**Which of the crystals that contain carbon meets a set electronic permittivity**

Which of 14 crystals that contain carbon has an electronic permittivity of 2.830, within 0.200? We calculate the electronic permittivity one candidate at a time with PBEsol in the unnamed plane-wave code. Known values of the minimum direct gap, taken from earlier calculations, are given for all candidates in the table.

| candidate | structure | minimum direct gap (eV) |
|---|---|---|
| CuBC4N4 | P-43m | 3.44 |
| MgZn3C4N8 | R-3m | 2.53 |
| SiC | zinc blende | 4.45 |
| ZnCdC2O6 | R-3 | 4.09 |
| Mg2C3 | Pnnm | 2.60 |
| Si7SnC8 | Pm | 1.49 |
| Ga4CN2O | I-42m | 1.64 |
| Na5LiC6 | Imm2 | 3.35 |
| BaMgC4 | Cmmm | 2.18 |
| MgCO3 | R-3c | 5.66 |
| Al4CN2O | I-42m | 2.41 |
| CO2 | I-42d | 8.07 |
| GaInC3N6 | R3c | 2.03 |
| ZnCd2C3N6 | C2/m | 2.40 |

For crystals that contain carbon, earlier results mostly pair a larger minimum direct gap with a lower electronic permittivity. Candidates are picked with this in mind.

The first candidate is Al4CN2O, with an electronic permittivity of 5.116. Above target, so we choose a larger minimum direct gap. MgCO3 (5.66 eV) gives 2.817. This crystal is the one sought, so the search ends after two runs.